### Candidates among crystals that contain lanthanum for a set effective electron mass

Among 8 crystals that contain lanthanum, we look for one with an effective electron mass of 2.586 mₑ ± 0.090 mₑ. Candidates are calculated one by one with RPBE in SIESTA.

The band gap of every candidate is known from earlier calculations and listed below.

| candidate | band gap (eV) |
|---|---|
| La2InBiO6 (P-6m2) | 1.440 |
| LaGa2BiO6 (R32) | 2.291 |
| LaYSc2O6 (R3) | 4.065 |
| CsLaNF (R3m) | 1.788 |
| Cs2LaTlCl6 (Fm-3m) | 3.914 |
| LaLuCl2O2 (Imma) | 4.556 |
| KLaHf2O6 (Amm2) | 3.448 |
| LaSc2BiO6 (R32) | 1.830 |

Earlier calculations on crystals that contain lanthanum show band gaps and effective electron masses rising mostly together: a larger band gap tends to come with a larger effective electron mass. The search relies on this.

For LaSc2BiO6, the first candidate, the calculated effective electron mass is 0.505 mₑ.

Since the value falls short of the target, we pick KLaHf2O6, with a larger band gap of 3.448 eV. Its result is 0.863 mₑ.

This is too low, so the next candidate has a larger band gap: LaLuCl2O2, at 4.556 eV. It gives 2.634 mₑ.

This meets the target: LaLuCl2O2 gives 2.634 mₑ, found after three runs.